### Al4In3As4P3 (R3m): finding the biaxial strain in the (0001) plane that gives the wanted volume per atom

We look for the biaxial strain in the (0001) plane at which the volume per atom of Al4In3As4P3 (R3m) reaches 23.818 Å³, within 0.050 Å³, and answer this with PET-OMAD-S+D3(BJ) calculations in UPET. We restrict the search to -1.6, -0.8, 0, +0.8 and +1.6 %, since the setup allows runs at these settings only.

At 0 %, the first calculation yields 23.278 Å³.

The result so far is too low. Since stretching a crystal usually gives it more volume, the search moves to +1.6 %, which gives 23.796 Å³. This falls within the tolerance, which completes the search in two runs.